**The density of states near the Fermi level of crystals of space group Pmma and the search for a target value**

For 13 crystals of space group Pmma, a density of states near the Fermi level of 0.868 states/eV per atom is sought, within 0.030 states/eV per atom. One candidate at a time is calculated, using PBEsol in the unnamed plane-wave code. Values of mean nearest-neighbour distance from earlier calculations are available for all candidates. They are shown here.

| candidate | mean nearest-neighbour distance (Å) |
|---|---|
| TaNbP2 | 2.515 |
| ZnCu | 2.527 |
| IrW | 2.712 |
| FeNi | 2.464 |
| TiPt | 2.725 |
| ZrTaN2 | 2.224 |
| VPt | 2.650 |
| AgMo | 2.662 |
| TaNbN2 | 2.192 |
| RuW | 2.673 |
| ZnCuO2 | 1.943 |
| AlCu | 2.560 |
| CoNiSn2 | 2.540 |

Earlier results for crystals of space group Pmma show that those with a larger mean nearest-neighbour distance mostly have a higher density of states near the Fermi level. This is used to guide the choice.

For ZnCuO2, taken first, a density of states near the Fermi level of 0.352 states/eV per atom is found. The result is too low. A larger mean nearest-neighbour distance is therefore sought. FeNi is chosen (2.464 Å), and it gives 0.882 states/eV per atom. This is the crystal that was looked for, and the search ends.